I ask at which share of Cl replaced by F the formation energy of Cs2CdCl4 (I4/mmm) reaches -2.26 eV/atom, within 0.04 eV/atom, and answer this with PBE+D3(BJ) calculations in SIESTA 5.4.2. Calculations were feasible at 0, 25, 50, 75 and 100 % and at no other setting.

A first calculation at 0 % results in -1.97 eV/atom. I began at an extreme of the setting range and obtained a value above the target. That left settings on one side only, and I continued with 25 %, which yielded -2.11 eV/atom. A linear estimate from the last two points gives about 52 %. I therefore run at 50 %, the nearest available setting, and get -2.27 eV/atom. The result agrees with -2.26 eV/atom within the tolerance, which concluded the search. In total I made three runs.